Target: a volume per atom of 10.28 Å³, within 0.01 Å³, for AlGa3O6 (Cm). Setting varied: strain along [010] under uniaxial stress. Method: PET-OMAD-S in UPET 0.3.1. The accessible settings are limited to -3.6, -2.4, -1.2 and 0 %.

The search starts at 0 %, which gives 10.33 Å³. It is known that stretching a crystal usually gives it more volume. The value so far is too high, so the search continues with -1.2 %, which yields 10.28 Å³. This is within the tolerance, so the search ends.